Using VASP 6.6.1 with PBEsol, we search for the biaxial strain in the (010) plane giving Zn7HgTe8 (Pm) a mean nearest-neighbour distance of 2.6550 Å, within 0.0030 Å. Any run has to use one of -1.5, 0, +1.5 and +3 %.

At +3 %, the first result is 2.6658 Å. Next comes 0 %, chosen because stretching a crystal usually moves its atoms apart and the value so far is too high. This run gives 2.6353 Å. A straight line through the last two runs reaches the target at about +1.9 %. The nearest available setting is +1.5 %, which gives 2.6532 Å. This lies within the tolerance of the target, so the search ends after three runs.

All runs, in the sequence in which they were carried out, are collected here.

```
strain (%)  mean nearest-neighbour distance (Å)
3                                        2.6658
0                                        2.6353
1.5                                      2.6532
```